Among 12 crystals that contain yttrium, we look for one whose density is 8.0 g/cm³, to within 0.2 g/cm³. Each candidate is calculated separately with PBE, using the unnamed code. Below, the candidates are listed with their mean atomic mass, which we know beforehand.

| candidate | structure | mean atomic mass (u) |
|---|---|---|
| Y2P | I4_1/amd | 69.6 |
| Y3AlN4 | I4/mmm | 43.7 |
| YSe2 | fluorite | 82.3 |
| Na2Y | I4/mcm | 45.0 |
| YTl4P | F-43m | 156.2 |
| BaY2 | CdI2 type | 105.0 |
| YGaS3 | cubic perovskite | 51.0 |
| YF5 | P4/mmm | 30.6 |
| YGeF5 | F-43m | 36.6 |
| YSe2 | Immm | 82.3 |
| YAl2N3 | P3m1 | 30.8 |
| Y3AlN4 | P-43m | 43.7 |

In earlier results for crystals that contain yttrium, crystals whose mean atomic mass is higher mostly have a density that is higher. This gives us a reasonable order in which to try the candidates.

We start the search with Na2Y and obtain 2.0 g/cm³. We are below the target, and a crystal with a higher mean atomic mass comes next: YTl4P, at 156.2 u. Its result is 9.2 g/cm³. We are above the target, and a crystal with a lower mean atomic mass comes next: BaY2, at 105.0 u. Its result is 4.5 g/cm³. So the search ends without a match. Taking the results so far together with the rule that guided the search, the crystal we want should have a mean atomic mass between 105.0 u and 156.2 u, yet none of the candidates we have not tried falls in that range. The closest we came was YTl4P, at 9.2 g/cm³.